A crystal with an electron affinity of 4.916 eV within 0.020 eV is sought among 11 films with (010) faces that contain arsenic. The calculations, performed one candidate at a time, employ PBEsol in VASP 6.6.1. Earlier calculations provide the band gap for every candidate, as summarised in the following table.

```
candidate         crystal structure    film  band gap (eV)
Al2AsP(010)                  Pmc2_1  13.6 Å           1.28
AlGa2As3(010)                    Cm   6.0 Å           0.19
In2SbAs(010)                     Cm  13.4 Å           0.52
Al3AsP2(010)                   Imm2  17.6 Å           0.87
Ga2AsP(010)                      Cm  11.7 Å           1.20
AlGaIn2As3P(010)                 Cm   8.2 Å           1.10
Al5SbAs2P2(010)                Imm2   8.1 Å           0.55
In3As2P(010)                   Imm2   6.4 Å           0.48
Ga6As5P(010)                     Cm  17.9 Å           0.79
GaIn2As2P(010)                 Imm2   4.2 Å           0.97
Sb4AsPS4(010)                    Cm   3.9 Å           1.28
```

As earlier results for films with (010) faces that contain arsenic show, candidates whose band gap is larger usually have an electron affinity that is smaller. The search is steered by this trend.

Calculation of the electron affinity of Al5SbAs2P2(010), the first candidate, gives 4.384 eV. With the result too low, AlGa2As3(010) is selected for its smaller band gap (0.19 eV). Its calculated value is 4.902 eV. Accordingly, this is the crystal in question, and the search ends here.